Search over biaxial strain in the (111) plane for a target strain normal to the plane of PbS (rock salt)

This search looks for the biaxial strain in the (111) plane that gives PbS (rock salt) a strain normal to the plane of -1.7 % ± 0.2 %. The runs are made with LDA in VASP. Results can be obtained at -2, -1, +1 and +2 % only.

The first run is at -2 % and gives 2.2 %.

So far the value is too high. It is known that a crystal that is stretched in a plane usually gets thinner across it. This points to -1 % as the next setting. The result is 1.1 %.

A linear estimate from the last two runs puts the target at about +1.5 %. The closest setting on offer is +2 %. It gives -2.4 %.

Joined by a straight line, the last two runs reach the target at about +1.4 %. So the next run is at +1 %, the nearest setting available. It gives -1.3 %.

No setting meets the target. The target -1.7 % falls between the results for +1 % and +2 %, which are neighbours. Both miss the tolerance. The nearer one is +1 %, at -1.3 %. Linear interpolation gives about +1.4 %.